## Search among cobalt-doped crystals that contain arsenic for a given substitution energy

The search covers 10 cobalt-doped crystals that contain arsenic and looks for a substitution energy of -0.20 eV within 0.04 eV. Each candidate is calculated in turn with PBEsol in VASP. The table lists the change in volume per atom for each candidate, taken from earlier calculations.

| candidate | crystal structure | defect | change in volume (%) |
|---|---|---|---|
| BaPd2As2 | I4/mmm | Co-doped, cell of 25 atoms | -0.50 |
| BaCu2As2 | I4/mmm | Co-doped, cell of 25 atoms | -0.39 |
| LaNi2As2 | P4/nmm | Co-doped, cell of 30 atoms | -0.13 |
| RuAs2 | Pnnm | Co-doped, cell of 24 atoms | -1.00 |
| InPd5As | P4/mmm | Co-doped, cell of 28 atoms | -0.70 |
| SrPdPtAs2 | Cmme | Co-doped, cell of 30 atoms | -1.75 |
| NaFeAs | P4/nmm | Co-doped, cell of 24 atoms | -0.09 |
| FeNiAs4 | R-3m | Co-doped, cell of 24 atoms | 0.21 |
| CaFe2As2 | I4/mmm | Co-doped, cell of 25 atoms | -0.11 |
| LiRh2As | Heusler | Co-doped, cell of 32 atoms | -0.87 |

For cobalt-doped crystals that contain arsenic, the substitution energy is mostly lower where the change in volume per atom is larger, according to earlier results. The next candidate is chosen on this basis.

Co-doped SrPdPtAs2 comes first and gives 0.43 eV. The result lies above the target, so the search moves to a larger change in volume per atom. Co-doped LiRh2As, at -0.87 %, gives 0.66 eV. The result for Co-doped LiRh2As moved away from the target, against the rule of thumb, so change in volume per atom is not all that counts. The search continues. Next, with a larger change in volume per atom: Co-doped NaFeAs (-0.09 %), giving -0.36 eV. The last two results give a linear estimate of about -0.21 % for the change in volume per atom, so Co-doped LaNi2As2, at -0.13 %, is next. It gives 0.39 eV. Since the value is too high, the next candidate is Co-doped CaFe2As2, whose change in volume per atom is larger (-0.11 %). Result: -0.21 eV. This crystal is the match, found after five runs.